### Choice of biaxial strain in the (001) plane for a set mean nearest-neighbour distance of TaV2 (cubic Laves)

Which biaxial strain in the (001) plane gives TaV2 (cubic Laves) a mean nearest-neighbour distance of 2.59 Å? The tolerance is 0.01 Å. Runs with SevenNet-0 in SevenNet settle this. Runs are available only at the following settings: -4.5, -3, -1.5 and 0 %.

At 0 % the result is 2.67 Å. The value so far is too high. It is known that stretching a crystal usually moves its atoms apart. The next setting is chosen on the side this points to. That setting is -1.5 %. It gives 2.63 Å. The last two runs define a straight line. It meets the target at about -3.0 %. At -3 %, the nearest setting, the value is 2.59 Å. The result matches the target of 2.59 Å within the tolerance. The search stops after three runs.